For Si (C2/m), the aim was to find the share of Si replaced by C at which the volume per atom came to 5.995 Å³, to within 0.700 Å³. This was done by calculations with PBEsol, using VASP 6.6.1. Only the settings 0, 12.5, 50, 75 and 100 % were open to calculation.

The value obtained in the first run, at 75 %, was 8.384 Å³.

As the result lay above the target and the direction was not yet known, a second run was made at 50 %. This gave 11.044 Å³.

A straight line through the last two runs reached the target at about 97 %. The nearest available setting was 100 %, which gave 5.892 Å³.

This result met the target of 5.995 Å³ within the tolerance, which ended the search after three runs.

The runs described above are listed in the table below in the order in which they were carried out.

| share replaced (%) | volume per atom (Å³) |
|---|---|
| 75 | 8.384 |
| 50 | 11.044 |
| 100 | 5.892 |